**Protocol: setting the density of CoPd (P3m1) through the biaxial strain in the (11-20) plane**

The aim of this experiment is to find the biaxial strain in the (11-20) plane at which CoPd (P3m1) has a density of 9.92 g/cm³, with a tolerance of 0.02 g/cm³. The runs use SevenNet-0 in SevenNet. Within this protocol, a run can be made at each of -1, 0, +1 and +2 %, and at no setting outside this list.

Run 1 is made at -1 %. It gives 10.23 g/cm³. The value so far is too high. Since stretching a crystal usually lowers its density, the next run moves to +1 %, which gives 10.03 g/cm³. Assuming a straight-line dependence through the last two runs, the target would be met at about +2.1 %. At +2 %, the nearest available setting, the result is 9.91 g/cm³. The deviation from the target is now within the tolerance. The search therefore ends after three runs.